**Biaxial strain in the (10-10) plane as a route to a target volume per atom in Si3Ge2Sn (P3m1)**

The biaxial strain in the (10-10) plane is varied until the volume per atom of Si3Ge2Sn (P3m1) comes to 23.773 Å³, within 0.070 Å³. The runs use GFN1-xTB in tblite. A run can be set up at -2.4, -1.2, 0, +1.2 and +2.4 %, but not at any other setting.

The first setting is 0 %, and it gives 24.123 Å³. The current result is too high, and stretching a crystal usually gives it more volume. The search therefore continues with -2.4 %, which gives 23.461 Å³. A straight line through the last two runs reaches the target at about -1.3 %. The nearest available setting is -1.2 %, which gives 23.789 Å³. That meets the target within the tolerance, so the search finishes with three runs.